For SiGe (Pmm2), the biaxial strain in the (001) plane is sought at which the density equals 3.86 g/cm³ within 0.01 g/cm³. The search uses Tersoff as implemented in LAMMPS. Calculations can be run only at the following settings: 0, +0.8, +1.6 and +2.4 %.

A first calculation at 0 % returns 3.93 g/cm³. It is known that stretching a crystal usually lowers its density. With the present value too high, the search therefore moves to +0.8 %, which returns 3.89 g/cm³.

A straight line through the last two runs reaches the target at about +1.40 %. The nearest available setting is +1.6 %, which gives 3.86 g/cm³. With 3.86 g/cm³ at +1.6 %, the target of 3.86 g/cm³ is met. The search is complete after three runs.

The table below gives each of the runs described above, in the order in which they were completed.

```
strain (%)  density (g/cm³)
0                      3.93
0.8                    3.89
1.6                    3.86
```